Which of these 11 crystals that contain indium has a maximum zone-centre phonon frequency without LO shift of 364.54 cm⁻¹? We accept anything within 6.00 cm⁻¹ and check candidates one by one with GFN1-xTB calculations in tblite 0.8.0.

From earlier calculations, we already know the bulk modulus of each candidate:

| candidate | bulk modulus (GPa) |
|---|---|
| AlGaIn6P8 (Pm) | 69.0 |
| AlInP2 (P3m1) | 68.5 |
| Ga5InAs6 (R3) | 58.6 |
| In3AsP2 (P6_3mc) | 62.6 |
| In3AsP2 (C222) | 62.4 |
| AlGaIn4P6 (P3m1) | 69.4 |
| Sc2Ga5InN8 (P-42m) | 97.4 |
| Al3In4P7 (R3m) | 68.7 |
| In7As3P4 (Cm) | 60.9 |
| Ga5InAs6 (P3m1) | 58.7 |
| Ga2InAs3 (P3m1) | 59.2 |

We can use a trend from earlier results: among crystals that contain indium, the bulk modulus and the maximum zone-centre phonon frequency without LO shift mostly rise together. So when the maximum zone-centre phonon frequency without LO shift should be higher, we pick a candidate whose bulk modulus is higher.

Starting with Ga2InAs3, the maximum zone-centre phonon frequency without LO shift is 245.90 cm⁻¹. With the value below the target, AlGaIn4P6 is tried next for its higher bulk modulus of 69.4 GPa. The result is 384.27 cm⁻¹. Linearly, the last two results point to a bulk modulus near 67.9 GPa. The closest candidate still open is AlInP2 at 68.5 GPa, which gives 371.81 cm⁻¹. The result exceeds the target, so a lower bulk modulus is needed. In3AsP2 (P6_3mc) has 62.6 GPa and gives 349.46 cm⁻¹. Here is where the search stops. The rule that guided us, together with everything computed so far, puts the bulk modulus we need somewhere between 62.6 GPa and 68.5 GPa, and none of the remaining candidates lies in that range. The nearest result came from AlInP2, with 371.81 cm⁻¹, compared with the target of 364.54 cm⁻¹.